The task in this entry is to find the strain along [1-100] under uniaxial stress at which the volume per atom of RbVBr3 (P6_3/mmc) comes to 32.640 Å³, with a tolerance of 0.030 Å³. I use MACE-MPA-0 in MACE 0.3.16. The available settings are limited to -1.5, -0.75, 0, +0.75 and +1.5 %. No other settings can be run.

Beginning with 0 %, I get 32.784 Å³. So far the result is too high. It is known that stretching a crystal usually gives it more volume. This points me to -1.5 %, and that run gives 32.531 Å³.

The linear estimate through the last two points is -0.85 %. Taking the nearest available setting, -0.75 %, I obtain 32.655 Å³. This result lies close enough to 32.640 Å³, and the search ends after three runs.